Which of 9 crystals that contain hafnium reaches a maximum atomic spin moment of 1.20 μB, within 0.04 μB? WC calculations in SIESTA test one candidate at a time. The geometries used here were relaxed with PBEsol beforehand.

The density of states near the Fermi level of every candidate is known from earlier calculations and listed below.

| candidate | DOS within 0.2 eV of the Fermi level (states/eV per atom) |
|---|---|
| HfVS4 (Cmmm) | 0.605 |
| Hf3Co3Si2Ge (P-6) | 0.671 |
| HfVO4 (Cmmm) | 0.553 |
| HfVO4 (R-3m) | 0.482 |
| KLaHfRuO6 (F-43m) | 0.290 |
| HfTiCr2N4 (P2/m) | 0.241 |
| HfMnCo (Imma) | 1.098 |
| HfTiN2 (P-6m2) | 0.615 |
| HfVSe4 (Cmmm) | 0.633 |

Since a higher density of states near the Fermi level has mostly meant a smaller maximum atomic spin moment for crystals that contain hafnium in earlier results, the next candidate is picked by its density of states near the Fermi level.

Starting with Hf3Co3Si2Ge, the calculated maximum atomic spin moment is 0.05 μB. Since the result falls short of the target, the next candidate is chosen with a lower density of states near the Fermi level. This is KLaHfRuO6, with a density of states near the Fermi level of 0.290 states/eV per atom, and its calculation yields 1.21 μB. The result meets the target of 1.20 μB, which ends the search with this crystal.